Which share of Ti replaced by Zr gives Ti2PTe2 (single layer) a lattice parameter a of 3.77 Å, within 0.01 Å? Calculations with PET-OMAD-S in UPET settle this. Only 0, 25, 50, 75 and 100 % are available as settings for the runs.

We start at 0 % and get 3.58 Å. Our first run sits at an extreme setting, and its value comes out too low. Only settings on one side remain, so we try 25 % next, which gives 3.63 Å.

A straight line through the last two runs reaches the target at about 95 %. The nearest available setting is 100 %, which gives 3.77 Å. We reach the target with 100 %, which gives 3.77 Å.